# Which of the crystals that contain cobalt has the shear modulus we need

The question was which of these 12 crystals that contain cobalt reaches a shear modulus of 50.2 GPa, give or take 3.0 GPa. I worked through them one by one with PET-OMat-S in UPET 0.3.1. The table below lists the volume per atom of each candidate, which I took from earlier calculations.

```
candidate    structure  volume per atom (Å³)
TiCo6Si5Ge       P-6m2                 11.95
Co2NiGe6         P-3m1                 15.18
Mn2Al3Co        P4/mmm                 12.68
Mn4Co2SiGe       P-4m2                 11.48
TiNbCo4          F-43m                 12.43
ScMnCoMo          P4mm                 14.37
TiCoSn        P6_3/mmc                 15.70
CoPdGe2         Pmn2_1                 14.93
TaNbCo9W           R3m                 11.87
Al4CoNi3         Im-3m                 11.94
Ga4Co6Ge3Sn         C2                 13.92
CoIr2Ru             Cm                 13.51
```

I chose with one rule in mind: for crystals that contain cobalt, earlier results show the volume per atom and the shear modulus mostly move in opposite directions, so a larger volume per atom points to a lower shear modulus. First up was ScMnCoMo, at 65.9 GPa. That was too high. I tried Co2NiGe6 next, with a volume per atom of 15.18 Å³, which is larger, and found 37.1 GPa. Following a straight line through the last two results, the target lies at a volume per atom of about 14.81 Å³. The nearest crystal left is CoPdGe2 (14.93 Å³), and its result was 51.8 GPa. So this is the crystal I was looking for, and I stopped after three runs.